Candidates among crystals of space group P-4m2 for a specified density

Which of 13 crystals of space group P-4m2 has a density of 2.6 g/cm³, within 0.2 g/cm³? I calculate the density one candidate at a time with LAK in VASP. For guidance, here is the mean atomic mass of each candidate, known beforehand.

```
candidate	mean atomic mass (u)
GaAlSb2	85.1
GaAlN2	31.2
GaAlP2	39.7
ScTaO4	48.3
HfSiGe2	88.0
Ga3InAs4	78.0
GaAlAs2	61.6
Si2GeSn	61.9
Si7C	26.1
NaLi2AgS2	34.8
ZnPbP2	83.6
Zn2SeS	60.4
NiPd2RuGe2	86.3
```

Earlier results for crystals of space group P-4m2 show that those with a higher mean atomic mass mostly have a higher density. I use this to guide the choice.

I start with Ga3InAs4, which gives 5.1 g/cm³. The result is above the target. Next is GaAlP2, whose mean atomic mass is lower at 39.7 u. It gives 3.2 g/cm³. Fitting a straight line to the last two results gives a mean atomic mass of about 27.6 u. The nearest candidate left is Si7C, at 26.1 u, which gives 2.5 g/cm³. It matches the target of 2.6 g/cm³, and I stop after three runs.